Among 14 crystals of space group C2/m that contain oxygen, we look for a longitudinal speed of sound of 5.40 km/s, within 0.10 km/s. Calculations with SevenNet-l3i5 in SevenNet 0.13.0 handle one candidate at a time. Previous work has computed the mean nearest-neighbour distance for each candidate. The table collects these values.

| candidate | mean nearest-neighbour distance (Å) |
|---|---|
| Sc2CoRuO6 | 1.999 |
| La2YAu3O6 | 2.120 |
| MgAl4SnO8 | 1.905 |
| HfTiSn2O8 | 2.025 |
| HfRuSn2O6 | 2.116 |
| Al2AgAuO4 | 1.981 |
| Al4GeO8 | 1.813 |
| Nb8Ag2O21 | 2.001 |
| Li2Al3AgO6 | 2.001 |
| MgSb2O6 | 1.965 |
| YAl3O6 | 1.846 |
| Al3GaCu4O8 | 1.893 |
| Al2Ga2GeO8 | 1.864 |
| La4B2O5 | 1.902 |

Among crystals of space group C2/m that contain oxygen, a larger mean nearest-neighbour distance usually goes with a lower longitudinal speed of sound. The search uses this as a guide.

We start with Nb8Ag2O21. The calculation gives 6.78 km/s.

The result is too high. The next pick is HfRuSn2O6, with a larger mean nearest-neighbour distance of 2.116 Å. It returns 5.35 km/s.

That makes this crystal the answer. It took two runs to find it.